The share of Ga replaced by In at which the lattice parameter c of AlGa4As4P (Imm2) equals 5.9819 Å, to within 0.0200 Å, is found by calculations in UPET with PET-OMat-S. Only the following settings are available for calculation: 0, 25, 50, 75 and 100 %.

A first calculation at 0 % returns 5.6941 Å. The first run lies at a limit of the range, and its result is too low. Only one direction is left. The run at 50 % gives 5.8835 Å. A straight line through the last two runs reaches the target at about 76 %. The nearest available setting is 75 %, which gives 5.9708 Å. The tolerance is met, so no further run is needed.